Among 15 single layers, I searched for one whose band gap equals 2.0 eV to within 0.1 eV, using rSCAN calculations in VASP, one candidate at a time. The mean nearest-neighbour distance of each candidate is known from earlier calculations and is listed below.

| candidate | mean nearest-neighbour distance (Å) |
|---|---|
| PtTe2 | 2.6918 |
| CuCl | 2.3785 |
| InBiTe2Se | 2.9636 |
| PbSe | 2.7935 |
| SnSe2 | 2.7169 |
| Al3BN4 | 1.6139 |
| Sc3BiTe3Se3 | 2.7519 |
| PtS2 | 2.3878 |
| GeBi2Te3Se | 2.9892 |
| SnSe | 2.7162 |
| BiAs3Te3Se3 | 2.6770 |
| SbAsTe2Se | 2.8631 |
| BN | 1.4415 |
| GeSe | 2.5385 |
| WTe2 | 2.7280 |

In earlier results for single layers, the ones whose mean nearest-neighbour distance is larger mostly have a band gap that is smaller. This trend, which I apply only within single layers, guided the choice.

The first candidate is PtTe2, whose band gap comes out as 0.8 eV.

Because this is too low, I picked PtS2 next, with a smaller mean nearest-neighbour distance (2.3878 Å). The calculation yields 2.0 eV.

With this result, the crystal meets the target value 2.0 eV, and no further candidates were needed.